**Setting the pressure for a target maximum atomic spin moment in Mn2PBr (R3m)**

Which pressure brings the maximum atomic spin moment of Mn2PBr (R3m) to 3.348 μB, give or take 0.010 μB? Runs with rev-vdW-DF2 in VASP settle it. The available runs cover 0, 1.5, 3 and 6 GPa and nothing in between.

Starting from 0 GPa, the calculation gives 3.464 μB.
The search began at one boundary of the settings, where the value proved too high. Moving to the only side left, it tries 1.5 GPa and finds 3.387 μB.
Since the last step helped but fell short, the next run is at 6 GPa, further in the same direction. It returns 3.204 μB.
Treating the change between the last two runs as linear, we expect the target near 2.5 GPa. The run at 3 GPa, the nearest available, gives 3.317 μB.
The result for 1.5 GPa and the result for 3 GPa lie on either side of 3.348 μB, and these two settings are neighbours, so nothing in between is available. Neither value is within the tolerance. The closest is 3.317 μB, obtained with 3 GPa, and a straight line between the two results reaches the target at about 2.3 GPa.